Target: a transverse speed of sound of 2.646 km/s, within 0.050 km/s, among 10 crystals that contain platinum. Each candidate is calculated separately with PBEsol in the unnamed code.

For each candidate, the volume per atom from earlier calculations is as follows.

| candidate | structure | volume per atom (Å³) |
|---|---|---|
| NiPtAs4 | P2_1/c | 16.7 |
| Ti2Co3Pt3 | R-3m | 13.2 |
| Ag3Pt | P6_3/mmc | 16.1 |
| TaAgPt3 | Cm | 15.6 |
| MgNbPt2 | P4/mmm | 15.6 |
| Cd8CuPt3 | Pm-3m | 20.7 |
| CuPtIrRu | P4mm | 13.5 |
| Al2PtIr | P4/mmm | 13.9 |
| PtTeS | F-43m | 24.7 |
| GaAgPtRu | F-43m | 14.7 |

Earlier results for crystals that contain platinum show that those with a larger volume per atom mostly have a lower transverse speed of sound. This guides the choice of candidates.

First, Cd8CuPt3 is calculated, giving 1.090 km/s.

Too low. Moving to a smaller volume per atom, Ti2Co3Pt3 (13.2 Å³) is calculated next and gives 3.085 km/s.

Linear estimate from the last two points: target at a volume per atom of about 14.9 Å³. Closest remaining candidate: GaAgPtRu, at 14.7 Å³. Result: 1.877 km/s.

From the last two results, a linear estimate places the target at a volume per atom of about 13.7 Å³. The candidate nearest to this is CuPtIrRu, with a volume per atom of 13.5 Å³. It gives 2.958 km/s.

A straight line through the last two results puts the target at a volume per atom of about 13.8 Å³. Of the remaining candidates, Al2PtIr comes nearest (13.9 Å³). It gives 2.642 km/s.

This is within the tolerance of the target, so this crystal is the one sought.